A screen of crystals that contain sulfur for a chosen band gap

Here the aim was a band gap of 4.612 eV, within 0.100 eV, among 13 crystals that contain sulfur. Each candidate was calculated in turn at the HSE06 level in VASP 6.6.1. Structural relaxation had been carried out beforehand with PBEsol.

For every candidate, the mean atomic mass is available beforehand, as listed below.

```
candidate     structure  mean atomic mass (u)
Mg2Cd2HgSe4S         Pm                  82.2
CaLa3As3S         P-6m2                  89.2
HfP2S6             Fdd2                  48.1
Mg4Te2SeS          P3m1                  57.9
MgS            wurtzite                  28.2
ZrSnTeSeS2           Cc                  80.1
AlIn3S4              Pm                  62.5
Cd2SeS            P-4m2                  84.0
Mg4Se3S           P-43m                  45.8
Pb4SeS3            Imma                 125.5
MgZnAl4S8         F-43m                  32.4
BaCu2S2          I4/mmm                  65.7
Mg2Cd3TeS4        I-4m2                  64.2
```

Among crystals that contain sulfur, a higher mean atomic mass has mostly gone with a smaller band gap in earlier results. The search was guided by this relation.

1. For Mg4Te2SeS, the first candidate, the calculated band gap is 2.607 eV.
2. The result falls short of the target. Moving to a lower mean atomic mass, we calculated MgZnAl4S8 (32.4 u) and obtained 3.465 eV.
3. With the value below the target, we turned to MgS, whose mean atomic mass is lower at 28.2 u, giving 4.548 eV.

With this result within the tolerance, the crystal meets the target of 4.612 eV, and no further candidates were examined.